# CdTe (zinc blende): Debye temperature against share of Te replaced by S

Aim: find the share of Te replaced by S at which CdTe (zinc blende) has a Debye temperature of 153.52 K (tolerance 3.00 K). Method: PET-OMat-S, run in UPET 0.3.1. We are restricted to 0, 25, 50, 75 and 100 %. Any other setting cannot be run.

At 75 % the result is 194.16 K. Since the value is too high and one run cannot show the trend, a run at 50 % follows. It gives 181.81 K.

Still short of the target after the last step, so further in the same direction, to 25 %. Result: 162.28 K. The change was in the right direction but too small. Continued to 0 %, which gives 154.07 K. That meets the target of 153.52 K within tolerance. No further runs needed.